At what share of As replaced by N does the density of In4SbAs3 (Pmm2) come to 6.89 g/cm³ within 0.06 g/cm³? I determined this with LDA calculations in SIESTA. The available runs cover 0, 33.3, 66.7 and 100 % and nothing in between.

I start at 33.3 % and get 6.08 g/cm³. That is too low, and one run does not tell me which way to go, so I try 100 % next. It gives 6.92 g/cm³. This result meets the target within the tolerance, and two runs were enough.